For Hf2FeNiO6 (R3), which biaxial strain in the (0001) plane brings the density to 7.632 g/cm³? We accept a result within 0.020 g/cm³. Calculations are done with SevenNet-0, using SevenNet. The setting is limited to a fixed set. It can take 0, +1.5, +3 and +4.5 %, and nothing in between.

First run: +1.5 %. Result: 7.840 g/cm³. The current result is too high. We know that stretching a crystal usually lowers its density. So we move to +4.5 %. The result there is 7.631 g/cm³. Close enough. The search stops after two runs.